Which of 9 crystals that contain zinc has a volume per atom of 10.089 Å³, within 0.600 Å³? The volume per atom is calculated with vdW-DF3-opt2 in Quantum ESPRESSO, one candidate at a time.

Known mean atomic masses of the candidates:

| candidate | structure | mean atomic mass (u) |
|---|---|---|
| Zn3Al3Sb2AsSe3 | Cm | 69.37 |
| Zn4SeS3 | P-43m | 54.58 |
| InGaZnO4 | R3m | 44.85 |
| ZnAlAsSe | R3m | 61.56 |
| ZnTe | zinc blende | 96.49 |
| Zn3CdO4 | Pm-3m | 46.57 |
| ZnCu2SiSe2S2 | C2 | 55.33 |
| Mg4ZnCdO6 | P-3m1 | 30.92 |
| Zn2AlCu5 | I4/mmm | 59.43 |

Among crystals that contain zinc, earlier results link a higher mean atomic mass to a larger volume per atom in most cases. The search uses this.

1. The first run, on ZnTe, yields 28.578 Å³.
2. Above the target. Next is Zn3CdO4, whose mean atomic mass is lower at 46.57 u, giving 10.908 Å³.
3. Linear estimate: a mean atomic mass of about 44.26 u. Nearest remaining candidate: InGaZnO4, at 44.85 u, giving 11.853 Å³.
4. The value of InGaZnO4 went the wrong way, so the mean atomic mass does not settle the result on its own. The search continues. Since the result lies above the target, Mg4ZnCdO6 comes next, with a lower mean atomic mass of 30.92 u. Its value is 10.136 Å³.

This crystal is the one sought, and the search ends.